Search among crystals of space group P3m1 for a target minimum direct gap

Among 16 crystals of space group P3m1, which one has a minimum direct gap of 2.2 eV, within 0.2 eV? rSCAN calculations in GPAW are run for one candidate at a time. Before these calculations, all structures had been relaxed with PBE. The mean atomic mass is known for all candidates and is given here.

<table>
<tr><th>candidate</th><th>mean atomic mass (u)</th></tr>
<tr><td>ZnCd2Te3</td><td>112.2</td></tr>
<tr><td>ZnCd2S3</td><td>64.4</td></tr>
<tr><td>SiGe7</td><td>67.1</td></tr>
<tr><td>MgZnTe2</td><td>86.2</td></tr>
<tr><td>AlBN2</td><td>16.5</td></tr>
<tr><td>AlGaBN3</td><td>24.9</td></tr>
<tr><td>Ga3AsP2</td><td>57.7</td></tr>
<tr><td>CuAg2Br2Cl</td><td>79.1</td></tr>
<tr><td>Al2GaP3</td><td>36.1</td></tr>
<tr><td>Al3Ga2BN6</td><td>26.3</td></tr>
<tr><td>LaLuO3</td><td>72.4</td></tr>
<tr><td>InAlN2</td><td>42.5</td></tr>
<tr><td>LaYO3</td><td>55.2</td></tr>
<tr><td>Cd8Te3Se4S</td><td>101.9</td></tr>
<tr><td>ZrGe3Sn4</td><td>98.0</td></tr>
<tr><td>Ga2InP3</td><td>57.9</td></tr>
</table>

For crystals of space group P3m1, earlier results indicate that the minimum direct gap is mostly smaller where the mean atomic mass is higher. The search uses this to decide which candidate to try. ZrGe3Sn4 is calculated first. It gives 0.4 eV. The result is below the target. SiGe7 has a lower mean atomic mass (67.1 u) and is tried next. It gives 0.2 eV. The rule of thumb fails for SiGe7. Its result lies further from the target. Other things than the mean atomic mass matter too. Search continues. Since the result is below the target, we pick a crystal with a lower mean atomic mass, namely Al2GaP3 (36.1 u). It gives 2.1 eV. This is the crystal searched for. The search ends.